One by one, 15 crystals that contain bismuth can be calculated with r2SCAN in VASP. The question is which of them has a minimum direct gap of 0.56 eV, within 0.10 eV. These calculations start from structures that had already been relaxed with PBEsol. For each candidate, the table below gives its mean atomic mass, which is known beforehand.

```
candidate,structure,mean atomic mass (u)
CaScPbBiO6,F-43m,59.72
ZnGeBi2O6,R3,65.20
BaBiO3,R-3,78.86
LaBiO3,R3c,79.18
Lu2YBiO6,P4/mmm,74.38
TiZnBi2O6,R3,62.72
Ba2TaBiS6,Fm-3m,85.70
LiSn2BiO6,R3,54.93
Al12BiSb2As3P6,P1,49.45
GaInBi2Se6,P-6m2,107.63
BiSbSe3,Cc,113.53
LaIn2BiO6,R32,67.35
MgVBiO5,P2_1/c,45.53
KSrHfBiO6,F-43m,61.02
Bi4PBrO4,C2/m,101.08
```

The search is guided by earlier results for crystals that contain bismuth, in which a higher mean atomic mass usually came with a smaller minimum direct gap. The search starts with CaScPbBiO6, whose minimum direct gap turns out to be 2.72 eV. Since the result is too high, the search turns to Bi4PBrO4, whose mean atomic mass is higher at 101.08 u. Its result is 0.58 eV. Bi4PBrO4 meets the target with 0.58 eV, after two runs.